### Screening crystals that contain gallium by longitudinal speed of sound

Among 15 crystals that contain gallium, we look for one with a longitudinal speed of sound of 5.523 km/s, to within 0.100 km/s. Each candidate is calculated in turn, with SevenNet-l3i5 in SevenNet 0.13.0.

Here are the candidates with their known mean atomic mass:

```json
[
  {"candidate": "Sc2AlGaInN5", "structure": "C2/m", "mean atomic mass (u)": 37.15},
  {"candidate": "Al5GaSb3As3", "structure": "Pm", "mean atomic mass (u)": 66.22},
  {"candidate": "BaGa2Si2O8", "structure": "P-3", "mean atomic mass (u)": 35.46},
  {"candidate": "Ga2InAs2P", "structure": "P3m1", "mean atomic mass (u)": 72.51},
  {"candidate": "GaIn3As2N2", "structure": "R3m", "mean atomic mass (u)": 74.01},
  {"candidate": "SrAlGaGe2O8", "structure": "P3", "mean atomic mass (u)": 35.20},
  {"candidate": "Mg2ScGa3O8", "structure": "R-3m", "mean atomic mass (u)": 30.77},
  {"candidate": "AlGaCoPd", "structure": "P4mm", "mean atomic mass (u)": 65.51},
  {"candidate": "AlGaIn2O4", "structure": "P-3m1", "mean atomic mass (u)": 48.79},
  {"candidate": "AlGa2InO6", "structure": "Pm", "mean atomic mass (u)": 37.72},
  {"candidate": "Ga3In3Te5Se", "structure": "Pm", "mean atomic mass (u)": 105.88},
  {"candidate": "Mg2GaNi3", "structure": "R-3m", "mean atomic mass (u)": 49.07},
  {"candidate": "GaB2SbP2", "structure": "P3m1", "mean atomic mass (u)": 45.84},
  {"candidate": "TiMnGa2", "structure": "Cmmm", "mean atomic mass (u)": 60.56},
  {"candidate": "NbGa2W5", "structure": "P-4m2", "mean atomic mass (u)": 143.94}
]
```

The choice is guided by earlier results for crystals that contain gallium, in which those with a higher mean atomic mass mostly have a lower longitudinal speed of sound.

Starting with BaGa2Si2O8, we get 5.682 km/s. Above the target, so we choose AlGa2InO6, whose mean atomic mass of 37.72 u is higher, and obtain 6.229 km/s. The rule of thumb fails for AlGa2InO6, whose result moves away from the target. The mean atomic mass is not everything, so the search goes on. Since the result is above the target, we pick TiMnGa2, with a higher mean atomic mass of 60.56 u. Result: 4.680 km/s. Drawing a straight line through the two latest results, we expect the target near a mean atomic mass of 48.13 u. We take AlGaIn2O4 (48.79 u) and get 5.500 km/s. This is the crystal we were looking for, found after four runs.